Which of 12 crystals of space group P-3m1 has a density of 3.957 g/cm³, within 0.200 g/cm³? The density is calculated for one candidate at a time, with r2SCAN in VASP 6.6.1.

Candidates and their known mean atomic mass:

| candidate | mean atomic mass (u) |
|---|---|
| Si2Sn | 58 |
| BaHfN2O8 | 39 |
| Hf2AlRu3 | 115 |
| HfTi2CN2 | 52 |
| SrZn2Sb2 | 92 |
| Ti6AlSn | 54 |
| CeCuGeH | 69 |
| GeSn2 | 103 |
| Zr2CN | 52 |
| Bi2Se | 166 |
| SrAl2C2 | 33 |
| BaSr2Hf3O9 | 66 |

For crystals of space group P-3m1, earlier results link mean atomic mass and density. A higher mean atomic mass mostly means a higher density. The next candidate is chosen on that basis.

HfTi2CN2 is calculated first. It gives 8.266 g/cm³. That is too high. Next comes a crystal with a lower mean atomic mass: SrAl2C2, at 33 u. It gives 3.894 g/cm³. This crystal fits. The search is complete after two runs.